## Screening antimony-doped crystals by substitution energy

Among 12 antimony-doped crystals, the one with a substitution energy of 0.85 eV, within 0.10 eV, is sought. The substitution energy is calculated for one candidate at a time, with PET-OMat-S in UPET.

For each candidate, change in volume per atom has already been calculated. The results are given in the table.

```
candidate     crystal structure                      defect  change in volume (%)
Cr2CdS4                  spinel  Sb-doped, cell of 28 atoms                  1.99
CuAsS                      Pnma  Sb-doped, cell of 24 atoms                  1.86
Pt2SiGe                  Pmc2_1  Sb-doped, cell of 32 atoms                  1.81
BaSnO3         cubic perovskite  Sb-doped, cell of 35 atoms                  0.23
Ir4SiGe3                     R3  Sb-doped, cell of 32 atoms                  2.41
MgHg4S5                     R3m  Sb-doped, cell of 30 atoms                 -1.26
PbTiO3                     I4/m  Sb-doped, cell of 40 atoms                 -0.09
MgAl2O4                  spinel  Sb-doped, cell of 28 atoms                  5.30
Ge2Sn4Te3Se3                 Pm  Sb-doped, cell of 24 atoms                 -0.82
Si3Ge2SnN8                   Pm  Sb-doped, cell of 28 atoms                  2.78
SrTe                  rock salt  Sb-doped, cell of 32 atoms                 -0.07
AlAs                zinc blende  Sb-doped, cell of 32 atoms                  1.61
```

It has been found for antimony-doped crystals that, where the change in volume per atom is larger, the substitution energy is mostly higher as well. This guides the search.

First, Sb-doped Ge2Sn4Te3Se3 is calculated. The result is 0.68 eV. This is too low. So a crystal with a larger change in volume per atom is taken next: Sb-doped PbTiO3, with -0.09 %. It gives 0.32 eV. The result for Sb-doped PbTiO3 does not follow the rule of thumb. It is further from the target. More than the change in volume per atom must matter. The search continues. Since the value falls short, we look for a larger change in volume per atom. Sb-doped BaSnO3 has 0.23 %, and its result is 0.56 eV. The value is too low. The next candidate, Sb-doped AlAs, has a larger change in volume per atom (1.61 %). For it, 0.85 eV is obtained. This is the crystal that was looked for, and the search ends.